**Selecting a crystal by its electronic permittivity from among crystals of space group R3m**

Among 9 crystals of space group R3m, one is sought with an electronic permittivity of 2.2, within 0.1. Since each electronic permittivity must be calculated with LDA in Quantum ESPRESSO, the candidates are taken one by one. The calculations use structures that had previously been relaxed with PBEsol. The band gap of each candidate is known from earlier calculations and is listed in the following table.

```
candidate  band gap (eV)
GaBN2               2.85
KNbO3               2.12
AlBN2               3.05
NaCNO               4.17
SrTiO3              1.89
SrHfO3              3.76
Al2AsP              1.26
AlBPN               0.69
MgZnO2              1.65
```

For crystals of space group R3m, earlier results indicate that a larger band gap mostly goes with a lower electronic permittivity, and the choice of candidates is guided by this.

The first candidate is AlBN2, and its electronic permittivity comes out as 4.8.

The value is above the target, which points to a larger band gap. Accordingly, NaCNO (band gap 4.17 eV) is calculated and gives 2.2.

With this value the target of 2.2 is met within the tolerance, and this crystal is taken as the one sought.